Among 10 crystals that contain yttrium, one with a shear modulus of 103.73 GPa, within 4.00 GPa, was sought. Each candidate was calculated in turn with PET-MAD-S 1.6 in UPET.

For each candidate, the mean nearest-neighbour distance from earlier calculations is given here.

| candidate | structure | mean nearest-neighbour distance (Å) |
|---|---|---|
| YAlGa2N4 | Pm | 1.941 |
| LuYN2 | P4/mmm | 2.408 |
| YGaN2 | P3m1 | 2.021 |
| YAu | CsCl type | 3.117 |
| LuYB4C4 | P4/m | 1.744 |
| YPd2Si2 | I4/mmm | 2.534 |
| YAl4N5 | R-3m | 2.093 |
| Y6AlGaCd2S14 | P3 | 2.508 |
| Y3SiGeF | P-4m2 | 2.614 |
| Y4Al4SiGe3 | Amm2 | 2.766 |

Earlier results for crystals that contain yttrium showed that those with a larger mean nearest-neighbour distance mostly had a lower shear modulus. This guided the choice of candidates. The first candidate was YAlGa2N4, with a shear modulus of 68.71 GPa. To raise the value, a smaller mean nearest-neighbour distance was needed. LuYB4C4, with a mean nearest-neighbour distance of 1.744 Å, came next and gave 101.70 GPa. With 101.70 GPa, LuYB4C4 came within the tolerance, and the search stopped after two runs.